## Finding the biaxial strain in the (001) plane at which Si7C (C2/m) reaches a target density

The goal is a density of 2.47 g/cm³ for Si7C (C2/m), within 0.01 g/cm³, by adjusting the biaxial strain in the (001) plane. The runs below were done with r2SCAN in the unnamed plane-wave code. Of all the settings one might want, only 0, +0.75, +1.5 and +2.25 % can actually be computed.

At 0 % the result is 2.50 g/cm³.

So far the result is too high, and because stretching a crystal usually lowers its density, the search moves to +0.75 %. That run gives 2.47 g/cm³. This result is close enough to 2.47 g/cm³, and the search ends after two runs.